We search 13 crystals that contain carbon for a shear modulus of 68 GPa, with a tolerance of 5 GPa. Candidates are calculated one by one using PET-OMat-S in UPET 0.3.1. For each candidate the formation energy is already known from previous calculations, as shown below.

| candidate | structure | formation energy (eV/atom) |
|---|---|---|
| HfTiC2 | C2/m | -0.89 |
| Sc2Fe3Ru3C2 | P-4m2 | -0.23 |
| Ge2Pb3C | I-4m2 | 0.75 |
| Zr2HfCN2 | I4/mmm | -1.58 |
| NbAlCN | P4/mmm | -0.53 |
| TiNb2CN2 | Amm2 | -0.92 |
| Ge2Sn3C9 | R3m | 0.99 |
| Nb2W2C3 | I4/mmm | -0.20 |
| Si4SnC5 | R3m | 0.05 |
| TiV3Al2C2 | P3m1 | -0.59 |
| ScRe5Sn2C2 | I4/mmm | 0.25 |
| Hf5Ti3C4 | P3m1 | -0.62 |
| Zr3HfCN3 | Amm2 | -1.63 |

Earlier results for crystals that contain carbon show that those with a higher formation energy mostly have a lower shear modulus. This guides the choice of the next candidate.

For HfTiC2, the first candidate, the calculation gives 157 GPa.

The value is too high. Ge2Pb3C, with a higher formation energy of 0.75 eV/atom, comes next and gives 18 GPa.

Drawing a straight line through the last two results gives a formation energy of about 0.16 eV/atom for the target. Next, then, is ScRe5Sn2C2 (0.25 eV/atom), with 71 GPa.

The search ends with this crystal, which meets the target after three runs.